Target: a minimum direct gap of 7.521 eV for AlPO4 (I-4), within 0.006 eV, reached by adjusting the strain along [110] under uniaxial stress. Method: HSE06@PBE, in GPAW. Structural relaxation was not part of these runs. It had been done before, with PBEsol. Within this protocol, a run can be made at each of -1.2, 0, +1.2 and +2.4 %, and at no setting outside this list.

Starting at 0 %, the result is 7.561 eV. The value lies above the target, and a single point does not tell the direction, so we try -1.2 % next and obtain 7.592 eV.

Assuming a straight-line dependence through the last two runs, the target would be met at about +1.5 %. At +1.2 %, the nearest available setting, the result is 7.520 eV. That is within the tolerance, and no further run is needed.